Searching films that contain silicon for a target ionisation energy

The task is to find which of 11 films that contain silicon has an ionisation energy of 6.115 eV, within 0.100 eV. The ionisation energy is computed with PBE in CP2K, one candidate at a time. Before these calculations, all structures had been relaxed with PBEsol.

Earlier calculations give the following values of band gap for the candidates:

```
candidate,crystal structure,film,band gap (eV)
SiGe4Sn(100),Imm2,"4.1 Å, H-capped",1.504
Y2Si3N4O3(100),P-42_1m,3.8 Å,2.628
Y2Si2O7(110),C2/m,5.4 Å,3.794
NaSi2N3(110),Cmc2_1,14.3 Å,3.231
SiGe2Sn(11-20),P3m1,"8.2 Å, H-capped",1.282
Si2N2O(110),Cmc2_1,18.8 Å,3.999
Si2GeSn(11-20),P3m1,"4.0 Å, H-capped",2.635
Mg4SiGe(11-20),R-3m,4.5 Å,0.452
Si3GeC2(100),Imm2,7.8 Å,0.188
SiGeO4(010),P2_1/c,4.3 Å,3.176
Al2SiO5(001),Cmcm,4.5 Å,2.798
```

We rely on a trend seen earlier for films that contain silicon: where the band gap is larger, the ionisation energy is mostly higher as well. This helps decide which candidate comes next.

First up is Si2N2O(110), with a calculated ionisation energy of 6.846 eV. That is above the target, so the next candidate should have a smaller band gap: NaSi2N3(110), whose band gap is 3.231 eV. It gives 4.418 eV. According to a straight line through the two most recent results, the target corresponds to a band gap of about 3.768 eV. The candidate closest to this value is Y2Si2O7(110), with 3.794 eV, and it produces 6.114 eV. This crystal meets the target of 6.115 eV within the tolerance, so it is the one we were looking for, found after three runs.